## Selecting a crystal by maximum zone-centre phonon frequency without LO shift from crystals of space group Pmmm

This search looks for a crystal with a maximum zone-centre phonon frequency without LO shift of 334 cm⁻¹, within 20 cm⁻¹, among 13 crystals of space group Pmmm. Each candidate in turn gets a MACE-MPA-0 calculation in MACE 0.3.16. The table below lists the known mean atomic mass for every candidate.

| candidate | mean atomic mass (u) |
|---|---|
| SrTiSnPbO6 | 55.74 |
| HfMoB4 | 52.95 |
| MnCoNiPt | 91.91 |
| Ti3WSi4 | 54.97 |
| Hf3Al5 | 83.80 |
| Ga2Ni3Ag3 | 79.89 |
| Co3Cu | 60.09 |
| Mn5Fe3Co4 | 56.50 |
| CoNiW2 | 121.33 |
| TiAl2Mo | 49.45 |
| ScNbH2 | 34.97 |
| Mn2PdPt | 102.84 |
| CoNiRu2 | 79.94 |

The choice follows a trend in earlier results for crystals of space group Pmmm: where the mean atomic mass is higher, the maximum zone-centre phonon frequency without LO shift is mostly lower.

The first candidate is CoNiW2, with a maximum zone-centre phonon frequency without LO shift of 216 cm⁻¹. This is too low, so the next candidate has a lower mean atomic mass: Mn2PdPt, at 102.84 u. It gives 236 cm⁻¹. Too low, so we turn to MnCoNiPt, whose mean atomic mass of 91.91 u is lower. It gives 245 cm⁻¹. Since the value is too low, the next choice is Hf3Al5, with a lower mean atomic mass of 83.80 u. The calculation returns 323 cm⁻¹. This crystal is the one the search looks for, so the search ends here.